Using rev-vdW-DF2 in VASP, we look for the pressure at which WMoTe3Se (P3m1) reaches a lattice parameter c of 13.61 Å, allowing a deviation of 0.02 Å. We cannot choose the setting freely, because runs are possible only at 0, 1, 2 and 3 GPa.

At 2 GPa, the starting point, the result is 13.45 Å. Our current result is too low. We know from physics that pressure usually shortens the lattice parameters. This points to 0 GPa as the next setting, and the calculation gives 13.81 Å. A straight line through the last two runs reaches the target at about 1.1 GPa. The nearest setting available is 1 GPa, which gives 13.60 Å. This result is close enough to the target of 13.61 Å, and the search stops after three runs.